For Si7C (Amm2), the biaxial strain in the (100) plane is varied until the calculated volume per atom equals 17.6 Å³ within 0.1 Å³. All runs use PBEsol in VASP 6.6.1. Calculations are available only at the following settings: -1.2, 0, +1.2 and +2.4 %.

The search begins at 0 %, which gives 17.3 Å³. With the result too low, the next setting is chosen on the side indicated by physics: stretching a crystal usually gives it more volume. The run at +1.2 % returns 17.6 Å³. This meets the tolerance, and the search is complete after two runs.